The task is to find, among 9 crystals with the zinc-blende structure, a crystal with a linear thermal expansion coefficient at 300 K of 7.4 ×10⁻⁶/K, within 0.1 ×10⁻⁶/K. Candidates are calculated one at a time with PBE in Quantum ESPRESSO 7.5. For each candidate, the Debye temperature from previous calculations is given in the table below.

| candidate | elastic Debye temperature (K) |
|---|---|
| AlSb | 283.2 |
| CdSe | 180.9 |
| BeS | 717.9 |
| BeTe | 332.3 |
| AlAs | 384.1 |
| BN | 1888.4 |
| BeSe | 452.9 |
| ZnSe | 267.9 |
| BAs | 672.3 |

Among crystals with the zinc-blende structure, those with a higher Debye temperature have mostly had a smaller linear thermal expansion coefficient at 300 K in earlier results, and the search uses this as a guide.

The calculation for BeTe, chosen first, gives a linear thermal expansion coefficient at 300 K of 8.0 ×10⁻⁶/K.

With the result too high, the search turns to a higher Debye temperature. BeSe, with 452.9 K, gives 7.4 ×10⁻⁶/K.

BeSe meets the target with 7.4 ×10⁻⁶/K, after two runs.